For Si2GeSn (P3m1), we search for the pressure that brings the maximum zone-centre phonon frequency without LO shift to 470.53 cm⁻¹. A result within 1.00 cm⁻¹ counts as a match. The method is r2SCAN, and the program is the unnamed code. The runs are limited to 0, 1, 2 and 4 GPa.

The first result, at 0 GPa, is 456.89 cm⁻¹. The search started at one end of the range, and the result was too low. That leaves only the settings on one side. I chose 1 GPa for the next run. The result was 464.18 cm⁻¹. From the last two runs, a straight line puts the target near 1.9 GPa. We use 2 GPa, which is nearest. This gives 471.06 cm⁻¹. So the target of 470.53 cm⁻¹ is met within the tolerance. It took three runs.